We search 11 crystals that contain palladium for one with a formation energy of -0.174 eV/atom, give or take 0.020 eV/atom, running PBE in the unnamed plane-wave code for one candidate at a time. Earlier calculations supply the volume per atom of the candidates. They appear in the following table.

<table>
<tr><th>candidate</th><th>structure</th><th>volume per atom (Å³)</th></tr>
<tr><td>PdPtGe2</td><td>Pmn2_1</td><td>16.74</td></tr>
<tr><td>Fe5Co2Pd3</td><td>P4/mmm</td><td>12.96</td></tr>
<tr><td>Ni4Pd</td><td>R-3m</td><td>11.97</td></tr>
<tr><td>NiPdSi2</td><td>Pmc2_1</td><td>13.63</td></tr>
<tr><td>Rb2HgPdI6</td><td>I4/mmm</td><td>43.57</td></tr>
<tr><td>Fe4NiPd3B8</td><td>Cm</td><td>8.83</td></tr>
<tr><td>Pd4Si3Ge</td><td>R3</td><td>14.97</td></tr>
<tr><td>FeCo2Pd</td><td>P4mm</td><td>12.40</td></tr>
<tr><td>Ni2PdPt</td><td>Pmmm</td><td>13.34</td></tr>
<tr><td>CuPdSi3Ge</td><td>R3m</td><td>16.34</td></tr>
<tr><td>In4Ni6AuPd</td><td>Pmm2</td><td>16.98</td></tr>
</table>

Earlier results for crystals that contain palladium show that those with a larger volume per atom mostly have a lower formation energy. This guides the choice of candidates. The calculation for Ni2PdPt, our first pick, gives -0.038 eV/atom. Too high. We pick In4Ni6AuPd with a larger volume per atom of 16.98 Å³ and obtain -0.056 eV/atom. Linear estimate: a volume per atom of about 40.84 Å³. Nearest remaining candidate: Rb2HgPdI6 (43.57 Å³). Result: -0.863 eV/atom. End of search: three runs give no match. Going by the rule and the results, the wanted crystal needs a volume per atom from 16.98 Å³ to 43.57 Å³. The remaining candidates all lie outside that window, and In4Ni6AuPd comes closest with -0.056 eV/atom.